## Looking for a crystal with a chosen band gap among crystals that contain germanium

The question here was which of the 14 crystals that contain germanium reaches a band gap of 3.16 eV to within 0.10 eV. I used PBE0@PBE in GPAW and calculated the candidates one after the other. The atomic positions and cell shapes come from a relaxation that I had done before with PBEsol. Since the mean atomic mass was already available for all candidates, I collected it in this table.

```
candidate,structure,mean atomic mass (u)
Hf2SiGeO8,P-1,48.81
Al2Ge2O7,C2/c,28.29
Si3Ge3N8,P-6,29.59
In2Ge2O7,C2/m,44.26
Y2SiGeO7,Cm,35.50
SiGeSn2O8,Imm2,38.84
Al2GeSnO6,R3,34.13
Ga4GeO8,C2/m,36.89
MgGeO3,R32,28.99
GeSnSe2S2,C2,68.90
MgGeO3,Cmcm,28.99
HfSi2GeO8,Pm,36.27
HfSiGeSnO8,I-4,43.83
GeSnSeS,Pmc2_1,75.59
```

My choice was guided by a trend in earlier results for crystals that contain germanium: those with a higher mean atomic mass mostly have a smaller band gap. The first candidate I calculated was Si3Ge3N8, and its band gap came out as 5.51 eV. The value was too high. I therefore picked Hf2SiGeO8, with a higher mean atomic mass of 48.81 u, and got 5.48 eV. To bring the result down, I went to GeSnSeS, which has a higher mean atomic mass (75.59 u). Its result was 1.67 eV. From a linear estimate based on the last two results, the target should lie near a mean atomic mass of 65.12 u. The closest remaining candidate was GeSnSe2S2, at 68.90 u, which gave 3.19 eV. This crystal is the one I was looking for, so the search ended there.